Search over biaxial strain in the (001) plane for a target band gap in CdTe (zinc blende)

Calculations with PW91 in FLEUR serve to locate the biaxial strain in the (001) plane at which CdTe (zinc blende) reaches a band gap of 0.66 eV, within 0.01 eV. The crystal structures had been relaxed with PBEsol before these calculations. The available settings were limited to 0, +0.5, +1 and +1.5 %.

With the setting at +1.5 %, the first result is 0.59 eV. Starting at the edge of the range produced a result that was too low. The search therefore continues on the one remaining side with +1 %, for which the calculation gives 0.63 eV. A straight line through the last two runs reaches the target at about +0.62 %. The nearest available setting is +0.5 %, which gives 0.66 eV. With this value inside the tolerance, the search stops after three runs.